Among 14 crystals of space group C2, we look for a minimum optical phonon frequency of 54 cm⁻¹ within 3 cm⁻¹. Candidates are run one after another with SevenNet-l3i5 in SevenNet.

Earlier calculations give the bulk modulus of each candidate, listed below.

```
candidate     bulk modulus (GPa)
Zr3Hf3Ti2O16                 181
In2CdTe2Se2                   22
TiNbSi3Ge                    144
VSn3Se2S6                     33
Cu3Au7                       134
ScInSi2O7                    153
TiTaSi3Ge                    146
Na2TaNbO6                     68
Mg3Si2GeP6                    67
Mg2SiSnN4                    141
ScAlN2O8                      27
Ga2NiSe2S2                    38
TiVSi3Ge                     151
MgSi2SnO7                    150
```

Earlier results for crystals of space group C2 show that those with a higher bulk modulus mostly have a higher minimum optical phonon frequency. This guides the choice of candidates. First up is MgSi2SnO7: 90 cm⁻¹. Above target, so we choose a lower bulk modulus. Na2TaNbO6 (68 GPa) gives 54 cm⁻¹. The search is therefore over: this crystal meets 54 cm⁻¹.